## Search among point defects in crystals that contain strontium for a target substitution energy

Among 14 point defects in crystals that contain strontium, one with a substitution energy of 3.21 eV is sought. The tolerance is 0.30 eV. Candidates are calculated one after another with MACE-MPA-0+D3(BJ) in MACE 0.3.16.

The table shows the change in volume per atom for each candidate. These values were obtained in earlier calculations.

| candidate | crystal structure | defect | change in volume (%) |
|---|---|---|---|
| Sr2BrN | R-3m | O-doped, cell of 28 atoms | -0.44 |
| SrCl2 | fluorite | S-doped, cell of 24 atoms | -0.87 |
| BaSrZrHfO6 | P4/mmm | In-doped, cell of 40 atoms | 0.43 |
| Sr3Al2O6 | I4/mmm | S-doped, cell of 44 atoms | 3.48 |
| BaSrZr2O6 | I-42m | Nb-doped, cell of 40 atoms | -0.85 |
| Sr2TiO4 | I4/mmm | Se-doped, cell of 35 atoms | 5.81 |
| SrBi2O6 | P-31m | N-doped, cell of 27 atoms | 0.10 |
| SrSi2 | P4_132 | Ni-doped, cell of 24 atoms | -1.36 |
| Sr3P4 | Fdd2 | Si-doped, cell of 28 atoms | 0.47 |
| SrH4O3 | Pmc2_1 | Y-doped, cell of 32 atoms | -6.17 |
| SrTiO3 | cubic perovskite | Cu-doped, cell of 35 atoms | -0.56 |
| Sr3Ti2O7 | I4/mmm | Ca-doped, cell of 24 atoms | -0.92 |
| Ba3SrNb2O9 | P-3m1 | Ta-doped, cell of 30 atoms | -0.44 |
| Sr2NbAlO6 | Fm-3m | Ge-doped, cell of 40 atoms | 0.47 |

The choice of candidates is guided by earlier results. For point defects in crystals that contain strontium, those with a larger change in volume per atom mostly have a higher substitution energy.

Candidate 1 is In-doped BaSrZrHfO6, with a substitution energy of 6.31 eV. This result is too high. A crystal with a smaller change in volume per atom is therefore next. This is Ni-doped SrSi2, with a change in volume per atom of -1.36 %. It gives -0.68 eV. The value is below the target. The next candidate should have a larger change in volume per atom. N-doped SrBi2O6 has 0.10 %, and it gives 4.26 eV. The result is too high. So the search turns to a smaller change in volume per atom. The choice is Cu-doped SrTiO3, at -0.56 %. Its result is 9.51 eV. The value for Cu-doped SrTiO3 moved away from the target. This shows that the change in volume per atom is only part of the picture. The search proceeds. Since the result exceeds the target, the next candidate has a smaller change in volume per atom. This is S-doped SrCl2 (-0.87 %), which gives 3.16 eV. This is within the tolerance. This crystal is the one sought.